**Search among crystals that contain arsenic for a given mean nearest-neighbour distance**

Which of 12 crystals that contain arsenic has a mean nearest-neighbour distance of 1.75 Å, within 0.03 Å? This was determined by calculating the mean nearest-neighbour distance of one candidate at a time in VASP 6.6.1 with r2SCAN. The mean atomic mass is already known for every candidate and is listed below.

| candidate | structure | mean atomic mass (u) |
|---|---|---|
| CsAsCl4 | Cmmm | 58.3 |
| NaSr2AsCl2 | P-6m2 | 57.3 |
| AlAs | wurtzite | 51.0 |
| Al2AsN | P4/mmm | 35.7 |
| B3AsN2 | I-4m2 | 22.6 |
| AlGa2In2SbAs4 | Cm | 81.8 |
| Cd2Ge2Bi2AsP | P1 | 111.7 |
| AlGa3SbAs3 | R3m | 72.8 |
| CaVAsO6 | Cm | 29.1 |
| ZnSbAsO | P4/nmm | 69.5 |
| Ni2BiAs | P-6m2 | 100.3 |
| Al2In3As3P2 | R3m | 68.5 |

Earlier results for crystals that contain arsenic indicate that those with a higher mean atomic mass mostly have a larger mean nearest-neighbour distance, and the choice was guided by this.

For AlGa2In2SbAs4, taken as the first candidate, 2.51 Å is obtained.

This is too high, so a crystal with a lower mean atomic mass is taken next: B3AsN2, with a mean atomic mass of 22.6 u. It gives 1.71 Å.

The linear estimate based on the last two points gives a mean atomic mass of about 25.6 u. Among the candidates not yet calculated, CaVAsO6 is closest at 29.1 u. It gives 1.76 Å.

This crystal is thus the one that was sought, found after three runs.